# Which of the crystals that contain nitrogen has the wanted Fermi velocity?

Using AM05 in VASP, we calculate the Fermi velocity of 12 crystals that contain nitrogen one at a time until one reaches 4.3 ×10⁵ m/s, within 0.1 ×10⁵ m/s.

From earlier calculations, each candidate has the following mean nearest-neighbour distance:

| candidate | structure | mean nearest-neighbour distance (Å) |
|---|---|---|
| CrN | WC type | 1.9974 |
| WMoN2 | P4/mmm | 2.1388 |
| AlGaAsN | Pmm2 | 2.0919 |
| NbN | zinc blende | 2.0548 |
| TiVCN | R3m | 2.0702 |
| B2SbN | R3m | 1.7733 |
| TiWN2 | P4/mmm | 2.1182 |
| MoN | NiAs type | 2.1551 |
| ZrHfN2 | P4/mmm | 2.2575 |
| TaNbN2 | P-3m1 | 2.2117 |
| GaN | WC type | 2.1536 |
| TaVCN | R3m | 2.0979 |

For crystals that contain nitrogen, earlier results link a larger mean nearest-neighbour distance to a higher Fermi velocity in most cases. We let this steer the search.

We start with NbN, whose Fermi velocity comes out at 3.7 ×10⁵ m/s. The result falls short, so we pick AlGaAsN, whose mean nearest-neighbour distance is larger at 2.0919 Å. We obtain 4.5 ×10⁵ m/s. A linear estimate from the last two results points to a mean nearest-neighbour distance of about 2.0826 Å. We take TiVCN, at 2.0702 Å the closest remaining candidate, and obtain 4.4 ×10⁵ m/s. That value matches the target, 4.3 ×10⁵ m/s, and the search ends after three runs.